## Determination of the biaxial strain in the (110) plane that sets the volume per atom of Co (fcc)

For Co (fcc), the biaxial strain in the (110) plane is varied until the volume per atom equals 10.934 Å³ within 0.010 Å³. Each run uses PBE in CP2K. Runs are possible only at the following settings: -0.5, 0, +0.5 and +1 %.

Run 1 is made at 0 %. Result: 10.894 Å³. With the result too low, the search turns to the side indicated by physics: stretching a crystal usually gives it more volume. Accordingly, +1 % is run next and returns 11.036 Å³. By a linear estimate through the last two points, the target lies at about +0.28 %. The next run uses +0.5 % and yields 10.964 Å³. Final state of the search: no setting within the tolerance. The results for the neighbouring settings 0 % and +0.5 % enclose 10.934 Å³. Of the two, +0.5 % comes closest, at 10.964 Å³. The straight-line estimate for reaching the target is about +0.29 %.